## ZnCd4Te5 (Cm): finding the share of Cd replaced by Hg that gives the wanted density

This report tracks a search: we vary the share of Cd replaced by Hg for ZnCd4Te5 (Cm) until its density reaches 6.9 g/cm³ within 0.1 g/cm³, calculating with PBEsol in VASP. We restrict the search to 0, 25, 62.5, 87.5 and 100 %, since the setup allows runs at these settings only.

The first run, at 87.5 %, gives 7.3 g/cm³. This is too high, and one run does not show which way to go, so we make a second run at 62.5 %. It gives 6.9 g/cm³. The value is close enough to 6.9 g/cm³, so no further runs follow.